Calculations with PBE+D3 in CP2K were used to determine the share of Zn replaced by Cd at which MgZn4O5 (Cm) attains a band gap of 0.38 eV, within 0.04 eV. Structural relaxation had been carried out beforehand with PBEsol. Only the settings 0, 25, 50 and 75 % are accessible in the present set of runs.

We started at 50 %, which gives 0.48 eV. To establish a direction after this too-high value, we calculated at 0 %, obtaining 1.08 eV. On the other side, at 75 %, the next calculation gives 0.26 eV, the previous step having gone the wrong way. No setting reached the target of 0.38 eV. The neighbouring settings 50 % and 75 % bracket it, but neither result lies within the tolerance. The closest is 50 %, with 0.48 eV, and linear interpolation between the two results places the target at about 61 %.